Among 10 films with (010) faces, one with an electron affinity of 3.261 eV, within 0.070 eV, is sought. The electron affinity is obtained with PBEsol in Quantum ESPRESSO 7.5, one candidate per run. The following values of the band gap come from earlier calculations on the candidates.

```
candidate,crystal structure,film,band gap (eV)
AlB3PN3(010),Cm,4.2 Å,0.680
PtI2(010),P2_1/c,17.0 Å,0.505
Ga3InAs2P2(010),Cm,6.0 Å,0.304
In6SbAs5(010),Cm,13.1 Å,0.485
Zn3CdO4(010),Cm,8.3 Å,0.986
CdHg2Te3(010),Imm2,20.8 Å,0.301
Al2In3As4N(010),R3m,6.0 Å,0.429
AlGa2N3(010),Immm,4.2 Å,1.431
Na3PN2O6(010),Imm2,10.5 Å,2.376
Mg2SnO4(010),Pbam,14.7 Å,3.026
```

The candidates are films with (010) faces. For such films with (010) faces, earlier results link a larger band gap with a smaller electron affinity in most cases. The choice relies on this link.

1. The first candidate is Na3PN2O6(010), with an electron affinity of 2.912 eV.
2. The result is too low, so the next candidate has a smaller band gap: AlGa2N3(010), at 1.431 eV. It gives 3.220 eV.

With this result the target of 3.261 eV is met, and the search stops after two runs.